Using r2SCAN in VASP, I calculate the defect formation energy of 10 point defects in crystals that contain hafnium one at a time until one reaches 1.23 eV within 0.10 eV. From earlier calculations I already have the maximum shift of a host atom for every candidate:

| candidate | crystal structure | defect | max. shift of a host atom (Å) |
|---|---|---|---|
| HfBe2 | P6/mmm | Be vacancy, cell of 35 atoms | 0.19 |
| ZrHf4N5 | C2/m | H interstitial, cell of 31 atoms | 0.12 |
| HfTi3Ge4 | Pmmm | Ti vacancy (next to 8 Ge and 4 Ti), cell of 31 atoms | 0.18 |
| Hf2Ti3CN4 | R3m | N-on-C antisite, cell of 40 atoms | 0.03 |
| HfC | rock salt | N interstitial, cell of 55 atoms | 0.59 |
| Hf2Ti2CN3 | P4/mmm | Hf-on-Ti antisite, cell of 32 atoms | 0.04 |
| HfTiS4 | Pc | Ti-on-Hf antisite, cell of 24 atoms | 0.10 |
| Hf2NbC3 | I4/mmm | Hf vacancy, cell of 29 atoms | 0.14 |
| ZrHfTa2Si4 | Pmm2 | Hf vacancy, cell of 31 atoms | 0.25 |
| HfAlNi | P-62m | Hf vacancy, cell of 26 atoms | 0.46 |

I choose the next candidate using a trend seen earlier for point defects in crystals that contain hafnium: where the maximum shift of a host atom is larger, the defect formation energy is mostly higher as well.

1. First I calculate the Hf vacancy in Hf2NbC3 and get 7.79 eV.
2. The result is above the target. Next is the Hf-on-Ti antisite in Hf2Ti2CN3, with a smaller maximum shift of a host atom of 0.04 Å, which gives -0.17 eV.
3. That is too low, so I take a crystal with a larger maximum shift of a host atom next: the H interstitial in ZrHf4N5, whose maximum shift of a host atom is 0.12 Å. It gives 1.25 eV.

That matches the target of 1.23 eV within the tolerance, and I stop after three runs.